For SiC (zinc blende), the thickness of a hydrogen-capped film with (110) faces is sought at which a minimum direct gap of 2.097 eV is obtained, with a tolerance of 0.040 eV. All runs were carried out with LDA in VASP. Only the settings 4.6, 6.1, 7.7 and 9.2 Å could be sampled in the runs.

A first run at 6.1 Å gives 2.361 eV.

The result exceeds the target. The direction of change cannot be inferred from one run alone, so a second run is made at 4.6 Å. It gives 2.758 eV.

As the previous change increased the deviation from the target, the next run is carried out at 9.2 Å on the opposite side and gives 1.940 eV.

Since the results at 6.1 Å and 9.2 Å bracket the target, an intermediate setting, 7.7 Å, is chosen. It yields 2.101 eV.

Since the deviation from 2.097 eV is within the tolerance, this setting was accepted and the search was terminated after four runs.

A complete list of the runs, arranged in the sequence in which they were carried out, is given in the table below.

```
thickness (Å)  minimum direct gap (eV)
6.1                              2.361
4.6                              2.758
9.2                              1.940
7.7                              2.101
```